This part looks for a crystal among 10 crystals of space group Pm that contain sulfur whose minimum direct gap is 1.46 eV, with a tolerance of 0.02 eV. Candidates are calculated one after the other with HSE06@PBE, using GPAW. A separate method, PBE+D3(BJ), was used to relax the crystal structures before these calculations were made.

The mean atomic mass of each candidate is already known and is listed in the table below.

```
candidate    mean atomic mass (u)
Ga8Te3Se3S2                  77.6
In8Te2Se3S3                  94.2
Ga3InSe2S2                   68.3
WMo3Se4S4                    76.3
In8Se5S3                     88.1
Al8Te3Se3S2                  56.2
Mo4TeSe4S3                   77.0
Mo4Te3S5                     77.2
In8Te3Se3S2                 100.1
ZrHfSe2S2                    82.0
```

Among crystals of space group Pm that contain sulfur, the minimum direct gap has mostly been found to decrease as the mean atomic mass becomes higher in earlier results, so this helped decide which candidate to try next.

1. The first candidate is Mo4Te3S5, and its minimum direct gap comes out as 1.49 eV.
2. This is too high, so the next candidate has a higher mean atomic mass: ZrHfSe2S2, with 82.0 u. It gives 1.46 eV.

The result is within the tolerance, which means this crystal is the answer, found after two runs.